Sought: the strain along [100] under uniaxial stress at which Y2Sc3N5 (C2/m) has a uniaxial stress of 4.7 GPa, within 1.0 GPa. Calculated with PBEsol in Quantum ESPRESSO. Runs are possible only at the following settings: -3, -1.5, +1.5 and +3 %.

At +3 % the result is 10.1 GPa. The current value is too high. It is known that more stretching needs more tensile stress. The next setting is therefore +1.5 %, giving 5.0 GPa. This is within the tolerance. The search is complete after two runs.